For LaHO2 (P2_1/m), we search for the biaxial strain in the (001) plane that gives an effective electron mass of 0.589 mₑ within 0.004 mₑ, calculating each setting with PBE+D3 in CP2K. Keep in mind that the geometries come from an r2SCAN relaxation carried out beforehand. Keep in mind that calculations are available only at -4.5, -3, -1.5 and 0 %, so the answer has to be one of these settings.

At 0 %, the first calculation yields 0.498 mₑ.

A value that is too low at an extreme setting leaves only one direction open. Accordingly, −1.5 % was examined next, and it gave 0.510 mₑ.

We moved in the right direction but fell short, so the next run is at −4.5 %, further on. It gives 0.588 mₑ.

This meets the target of 0.589 mₑ within the tolerance, so no further runs are needed.